This memo describes a search among 10 crystals of space group Pmma for one with a formation energy of -0.5008 eV/atom, within 0.0500 eV/atom. Candidates are calculated one by one with PBE in CP2K 2026.2.

For each candidate, the mean nearest-neighbour distance is already known from previous calculations and is listed below.

| candidate | mean nearest-neighbour distance (Å) |
|---|---|
| NbVW2Si4Ge4 | 2.633 |
| CrWO6 | 1.734 |
| SiGe | 2.408 |
| TaNbN2 | 2.212 |
| CuAuSn2 | 2.736 |
| ZrNbCu2 | 2.614 |
| Al4CdCo | 2.483 |
| HfPtSi2 | 2.573 |
| HfNiSi2 | 2.447 |
| ZrTiCu2 | 2.608 |

Previous results for crystals of space group Pmma suggest that a larger mean nearest-neighbour distance is mostly accompanied by a higher formation energy. The next candidate is chosen on this basis.

Starting with ZrNbCu2, the calculation yields a formation energy of 0.0257 eV/atom.

To lower the result, the next crystal has a smaller mean nearest-neighbour distance: HfNiSi2, at 2.447 Å. Its calculation gives -0.4891 eV/atom.

The crystal sought has thus been found after two runs.